## Search among crystals of three elements for a chosen minimum direct gap

HSE06 calculations in VASP 6.6.1 are used to find, among 11 crystals of three elements, one with a minimum direct gap of 1.9 eV. A result within 0.1 eV counts as a match. Candidates are calculated one by one. The crystal structures had been relaxed with r2SCAN+D3(BJ) before these calculations.

For all candidates, the mean atomic mass is known in advance. It is listed here.

```
candidate  structure  mean atomic mass (u)
HfSeS           P3m1                 96.51
WSeS          P6_3mc                 98.29
ZnSnO2          P4mm                 54.02
SnPbAs2          R3m                118.94
BiSbTe3          R3m                142.71
Sb6Te7Se2       C2/m                118.78
ScAlTe3         P3m1                 90.95
HfSnS4          P3m1                 70.91
Al2TeSe        P-6m2                 65.13
CaMg2Cl6        C2/m                 33.49
TiPBr           P3m1                 52.91
```

The choice is guided by earlier results for crystals of three elements. In these, a higher mean atomic mass mostly comes with a smaller minimum direct gap. Sb6Te7Se2 is calculated first. It gives 0.4 eV. The value falls short. Moving to a lower mean atomic mass, the next candidate is ScAlTe3 (90.95 u). It gives 1.2 eV. By a straight line through the last two results, the target lies at a mean atomic mass of about 66.60 u. Among those not yet calculated, Al2TeSe is closest, with 65.13 u. Its result is 1.9 eV. The search ends with this crystal, after three runs. Its result is within the tolerance.